I searched for the biaxial strain in the (0001) plane at which the mean nearest-neighbour distance of Hf2TiTa2Se10 (P3m1) is 2.612 Å, give or take 0.001 Å, using PBE+D3(BJ) in VASP. Only 0, +0.5, +1 and +1.5 % are available as settings for these runs.

At +1.5 %, the first result was 2.623 Å.
With the current value too high, and given that stretching a crystal usually moves its atoms apart, the sensible next step was +1 %. It produced 2.619 Å.
Going by a straight line through the last two points, about +0.12 % should hit the target. The nearest setting, 0 %, gave 2.613 Å.
Since that falls inside the tolerance, no further runs were needed. In total it took three runs.